Among 11 crystals of three elements, I look for an elastic constant C13 of 93 GPa within 5 GPa. Each candidate is calculated in turn with SevenNet-l3i5 in SevenNet 0.13.0. Earlier calculations give the mean nearest-neighbour distance for each candidate, as summarised below.

| candidate | mean nearest-neighbour distance (Å) |
|---|---|
| Rb2Zr2O5 (P4/mmm) | 2.2673 |
| HfMoN2 (P-3m1) | 2.2548 |
| AlInS3 (R32) | 2.4774 |
| Ga4AgPt (P4/mmm) | 2.6412 |
| ZrGeN2 (R-3m) | 2.3153 |
| Cu2PtIr (R3m) | 2.6231 |
| LiCuI2 (P4/mmm) | 2.9106 |
| GeSnS2 (P4/mmm) | 2.8315 |
| Ta2NbN3 (R32) | 2.2230 |
| AlGaO3 (R-3) | 1.8993 |
| LiBiO2 (R-3m) | 2.3905 |

Since earlier results for crystals of three elements mostly pair a larger mean nearest-neighbour distance with a lower elastic constant C13, I use the mean nearest-neighbour distance to pick which candidate to try.

LiBiO2 is calculated first and gives 38 GPa. Too low. A crystal with a smaller mean nearest-neighbour distance comes next, namely Ta2NbN3 at 2.2230 Å, which gives 151 GPa. Following a straight line through the last two results, the target should lie near a mean nearest-neighbour distance of 2.3090 Å. The closest remaining candidate, ZrGeN2 at 2.3153 Å, gives 143 GPa. I stopped the search once no untried candidate remained with mean nearest-neighbour distance between 2.3153 Å and 2.3905 Å, the range implied by my results and by the search rule. In total I made three runs. The closest I came was ZrGeN2's 143 GPa.